The aim is to find the pressure at which NbAl3 (I4/mmm) has a volume per atom of 15.384 Å³, to within 0.030 Å³. Each trial setting is calculated with r2SCAN using VASP 6.6.1. Runs are available at 0, 1.5, 3 and 6 GPa and at no other settings.

The first run, at 0 GPa, gives 15.720 Å³. The value obtained so far is too high. Since pressure lowers the volume per atom, the next run uses 1.5 GPa, which gives 15.552 Å³.

The linear estimate from the last two runs is about 3.0 GPa. The nearest setting we can use is 3 GPa, and it gives 15.392 Å³. This is within the tolerance, so the search is complete.